For W2Si3Ge (Cmmm), I'm looking for the pressure that gives a density of 10.719 g/cm³ ± 0.020 g/cm³, using PBEsol in the unnamed plane-wave code. Calculations were possible at 0, 2.5, 5 and 7.5 GPa, and at no other settings.

First run at 2.5 GPa: 10.677 g/cm³. Pressure raises the density. Given that the value is too low, 5 GPa is the sensible next setting, and it gives 10.790 g/cm³. No setting hits the target. 2.5 GPa and 5 GPa are neighbours and their results bracket 10.719 g/cm³, yet both fall outside the tolerance. Best of the two is 2.5 GPa at 10.677 g/cm³. Interpolating linearly, the target would be reached near 3.4 GPa.